The target is a density of 4.00 g/cm³, within 0.10 g/cm³, and the candidates are 11 crystals of three elements. Calculations with PBEsol+D3(BJ) in GPAW are run for one candidate after another.

The following table gives the mean atomic mass of every candidate, which is known in advance.

\begin{tabular}{lrr}
\hline
candidate & structure & mean atomic mass (u) \\
\hline
CaMg2Sb2 & P-3m1 & 66 \\
Zn4TeSe3 & P-43m & 78 \\
AlGa2As3 & I-4m2 & 65 \\
Cs2BrCl & R-3m & 95 \\
Cs2BrCl & P4/mmm & 95 \\
Mg2PBr & R3m & 40 \\
Al2BP3 & P3m1 & 26 \\
SrLiO2 & P4/mmm & 32 \\
NaHF2 & R-3m & 15 \\
NaICl2 & R-3m & 55 \\
GaInSe2 & P4/mmm & 86 \\
\hline
\end{tabular}

For crystals of three elements, earlier results indicate that the density is mostly higher where the mean atomic mass is higher. The search uses this to decide which candidate to try.

The first candidate is GaInSe2, with a calculated density of 6.60 g/cm³. The last result exceeds the target, so SrLiO2 is calculated next, with a lower mean atomic mass of 32 u. It gives 4.11 g/cm³. From the last two points, a straight line predicts a mean atomic mass of roughly 30 u. The nearest remaining crystal is Al2BP3, with 26 u. It yields 2.55 g/cm³. At this point the workflow stops. The rule used to choose candidates, together with the results gathered, places the wanted mean atomic mass between 26 u and 32 u. None of the candidates not yet computed has a value in that interval, so no further run is started. The nearest result was that of SrLiO2, 4.11 g/cm³.